Goal: a mean nearest-neighbour distance of 2.412 Å for GaAlAs2 (R3m), within 0.001 Å, by varying the strain along [0001] under uniaxial stress. All runs use LDA in VASP 6.6.1. The available settings are -2.25, -1.5, -0.75 and 0 %. Runs at other settings are not possible.

At 0 %, the first calculation gives 2.435 Å.
The value is too high, and stretching a crystal usually moves its atoms apart. The next setting is therefore −0.75 %, with a result of 2.430 Å.
The direction was right but the step too short. Going further, to −2.25 %, gives 2.412 Å.
This is within the tolerance, so the search ends.